The question is which pressure brings the mean nearest-neighbour distance of CdPbTeS (P4/mmm) to 2.936 Å, within 0.001 Å. Calculations with PBE in Quantum ESPRESSO answer it. The available settings are 0, 0.5, 1 and 2 GPa. No others can be run.

The first run, at 1 GPa, gives 2.921 Å.
So far the result is too low. Since pressure usually brings the atoms closer together, the next setting is 0.5 GPa. It gave 2.929 Å.
The linear estimate from the last two runs is about 0.06 GPa. The closest setting on offer is 0 GPa. The result is 2.936 Å.
The result lies within the tolerance. No further runs are needed.